The share of Cs replaced by K at which the lattice parameter a of CsAgO (I4/mmm) equals 9.981 Å, to within 0.020 Å, is found by calculations in CP2K with LDA. Runs can be carried out at 0, 25, 75 and 100 % and at no other setting.

The search begins at 75 %, where the value is 9.634 Å. The value is too low, and the direction is not yet known. A second run at 25 % gives 9.842 Å.

The last step went the right way but not far enough, so the next run is at 0 %, further on. It gives 9.968 Å. The tolerance is met, so no further run is needed.

The following table gives all runs in chronological order.

```
share replaced (%)  a (Å)
75                  9.634
25                  9.842
0                   9.968
```